It is to be determined at which biaxial strain in the (100) plane the density of PtIrW2 (Pmm2) is 21.257 g/cm³, with a tolerance of 0.030 g/cm³. PBEsol calculations in VASP are used for this. The choice of setting is confined to -2.25, -1.5, -0.75 and 0 %, as runs cannot be performed anywhere else.

A first run was made at 0 %, giving 21.062 g/cm³. Because stretching a crystal usually lowers its density, a value that is too low indicates on which side the next setting should lie. The run is therefore made with -1.5 %. It gives 21.474 g/cm³. A straight line through the last two runs reaches the target at about -0.71 %. The nearest available setting, -0.75 %, was run next and gave 21.272 g/cm³. As the target is reached within the tolerance, the search is stopped. Three runs were made in all.